Find, among 15 crystals that contain copper, one with a formation energy of -1.466 eV/atom within 0.070 eV/atom. Each candidate is calculated in turn with PBE in VASP.

Below, mean nearest-neighbour distance for each candidate, taken from earlier calculations.

| candidate | structure | mean nearest-neighbour distance (Å) |
|---|---|---|
| CdCu2SiO4 | P-3m1 | 1.913 |
| GaCuS2 | P3m1 | 2.271 |
| LiCuCl2 | R-3m | 2.572 |
| Cu2AuSn | F-43m | 2.782 |
| Al3Co2Cu3 | P-6m2 | 2.381 |
| Ba2Tl2CuO6 | I4/mmm | 2.144 |
| Ti2AlCu | P3m1 | 2.690 |
| NiCuHg2 | P4/mmm | 2.759 |
| AlCuRh | P3m1 | 2.546 |
| Al8CoCu2Pt | C222 | 2.509 |
| ZnAlCuBi2 | Pmmm | 2.763 |
| Cu2SiO3 | Cmc2_1 | 1.723 |
| CaCu5O6 | P3m1 | 1.983 |
| MnCu2SnTe4 | I-42m | 2.646 |
| AlInCu2Au2 | P-6m2 | 2.633 |

Guide: in earlier results for crystals that contain copper, the formation energy is mostly higher where the mean nearest-neighbour distance is larger.

1. Candidate 1 is AlCuRh, which gives -0.277 eV/atom.
2. This is too high, so a crystal with a smaller mean nearest-neighbour distance comes next: Cu2SiO3, with a mean nearest-neighbour distance of 1.723 Å. It gives -1.467 eV/atom.

Its value matches -1.466 eV/atom within the tolerance, so this is the crystal looked for.